Calculations with HSE06 in VASP are run on 10 crystals that contain phosphorus, one after the other, until one has a minimum direct gap of 0.8 eV within 0.1 eV. The geometries used here come from a prior r2SCAN relaxation.

The table below gives the known mean atomic mass for each candidate.

<table>
<tr><th>candidate</th><th>structure</th><th>mean atomic mass (u)</th></tr>
<tr><td>B4Sb3P</td><td>P-43m</td><td>55</td></tr>
<tr><td>B2SbP</td><td>R3m</td><td>44</td></tr>
<tr><td>Sc3Al3Ga2P8</td><td>Cmm2</td><td>38</td></tr>
<tr><td>Ga2CuPS2</td><td>I-4m2</td><td>50</td></tr>
<tr><td>AlInP2</td><td>Pmn2_1</td><td>51</td></tr>
<tr><td>AlGa5As2P4</td><td>Cm</td><td>54</td></tr>
<tr><td>Al2AsP</td><td>Cm</td><td>40</td></tr>
<tr><td>Ga5As4P</td><td>Imm2</td><td>68</td></tr>
<tr><td>In7As3P4</td><td>R3m</td><td>82</td></tr>
<tr><td>AlGa2InP4</td><td>Amm2</td><td>51</td></tr>
</table>

Earlier results for crystals that contain phosphorus show that those with a higher mean atomic mass mostly have a smaller minimum direct gap. This guides the choice. AlGa5As2P4 is calculated first. The minimum direct gap is 2.2 eV. This is too high. A crystal with a higher mean atomic mass is next: In7As3P4, with 82 u. It gives 0.8 eV. This crystal matches the target. No further candidates are needed.